Finding the pressure that gives LiLaRu2O6 (P4/mmm) a chosen lattice parameter c

At which pressure does the lattice parameter c of LiLaRu2O6 (P4/mmm) come to 7.6810 Å, within 0.0100 Å? We determine this with PET-OMat-S in UPET. The available settings are 0, 5, 10 and 20 GPa, and no others.

We start at 0 GPa and obtain 7.7481 Å. The value so far is too high. Since pressure usually shortens the lattice parameters, the next run moves to 10 GPa, which gives 7.6200 Å. From a linear estimate through the last two runs, the target lies at about 5.2 GPa. The closest setting we can use is 5 GPa, which gives 7.6790 Å. With this value inside the tolerance, no further run is needed.

The runs described so far appear in the following table in the order of their completion.

| pressure (GPa) | c (Å) |
|---|---|
| 0 | 7.7481 |
| 10 | 7.6200 |
| 5 | 7.6790 |